### Picking one of the oxygen-doped crystals that contain nitrogen by its substitution energy

Here the question is which crystal among 13 oxygen-doped crystals that contain nitrogen reaches a substitution energy of -1.709 eV, within 0.100 eV. We calculate the substitution energy candidate by candidate with r2SCAN in the unnamed code.

Earlier calculations already give the change in volume per atom for each candidate, as listed in the following table.

```
candidate  crystal structure                                                               defect  change in volume (%)
Sc4InN5                 C2/m                                            O-doped, cell of 30 atoms                 -0.23
CrMoCN                 P-6m2                                            O-doped, cell of 32 atoms                  0.06
Ga5InN6                 P3m1                                            O-doped, cell of 36 atoms                  1.02
Zr2CN                   Pmmm     O-doped, +3% biaxial strain in the (100) plane, cell of 32 atoms                 -0.04
V3GeN                   Cmcm                                            O-doped, cell of 30 atoms                  0.13
Si2GeN4                 Imma                                            O-doped, cell of 28 atoms                  1.07
Hf3Ge3N8                Imm2                                            O-doped, cell of 28 atoms                  0.45
Ta5NbN3                   Cm                                            O-doped, cell of 27 atoms                  0.18
Y2ScAlN4                R-3m                                            O-doped, cell of 32 atoms                 -0.26
NbMo3C2N2               P3m1  O-doped, +1.2% biaxial strain in the (0001) plane, cell of 32 atoms                  0.15
Zr4HfC2N3                 Cm                                            O-doped, cell of 30 atoms                 -0.39
BaN2                    C2/c                                            O-doped, cell of 24 atoms                 -0.53
Sc3InN4               P4/mmm                                            O-doped, cell of 32 atoms                 -0.19
```

Among oxygen-doped crystals that contain nitrogen, earlier results show that the substitution energy is mostly higher when the change in volume per atom is larger, which gives us a sensible order in which to test the candidates.

We start with O-doped Sc4InN5, whose substitution energy comes out as -2.623 eV.

Too low. A crystal with a larger change in volume per atom should bring us closer, so we try O-doped Ta5NbN3 with 0.18 %, which gives -0.358 eV.

From the last two results, a linear estimate gives a change in volume per atom of roughly -0.06 %. Among the candidates left, O-doped Zr2CN is nearest with -0.04 %. The result is -1.761 eV.

The search among the crystals is complete, since this one meets the target of -1.709 eV.